We sought the biaxial strain in the (0001) plane at which the mean nearest-neighbour distance of GaTlTeSe (P3m1) reaches 2.6703 Å, within 0.0009 Å, using PBE+D3(BJ) calculations in VASP. Runs are available at -3.6, -2.4, -1.2 and 0 % and at no other settings.

At -1.2 %, the calculated value is 2.6658 Å. The current value is too low. As stretching a crystal usually moves its atoms apart, the appropriate next setting is 0 %, and this yields 2.6705 Å. This lies within the tolerance, and the search ends here. Interpolation between the calculated points suggests that exactly 2.6703 Å corresponds to approximately -0.05 %.